The Fermi velocity of crystals that contain molybdenum and the search for a target value

Which of 8 crystals that contain molybdenum has a Fermi velocity of 4.63 ×10⁵ m/s, within 0.10 ×10⁵ m/s? To answer this, we run PBE calculations in GPAW 26.7.0, one candidate at a time. Before these calculations, we relax the crystal structures with PBEsol.

Each candidate comes with a known mean atomic mass, listed in the table below.

| candidate | structure | mean atomic mass (u) |
|---|---|---|
| HfMoN2 | P-6m2 | 75.6 |
| W3Mo | Cmmm | 161.9 |
| TaMoC2 | P-6m2 | 75.2 |
| TiMoN2 | R-3m | 43.0 |
| WMo | Cmmm | 139.9 |
| Mo2AsP | P-6m2 | 74.4 |
| MgFeCuMo | P4mm | 59.9 |
| MoS | NiAs type | 64.0 |

Earlier results for crystals that contain molybdenum show that those with a higher mean atomic mass mostly have a higher Fermi velocity. I use this to guide the choice.

The first candidate is WMo, and its Fermi velocity is 7.71 ×10⁵ m/s. Since the last value is too high, the next candidate is MoS, with a lower mean atomic mass of 64.0 u. We obtain 4.32 ×10⁵ m/s. A straight line through the last two results places the target at a mean atomic mass of about 70.9 u. Of the remaining candidates, Mo2AsP comes closest (74.4 u), and it gives 5.69 ×10⁵ m/s. The search toward the target of 4.63 ×10⁵ m/s ends without a match. Based on the results and the rule I follow, the mean atomic mass should lie between 64.0 u and 74.4 u, but none of the candidates I have not yet tried falls there. The closest value belongs to MoS: 4.32 ×10⁵ m/s.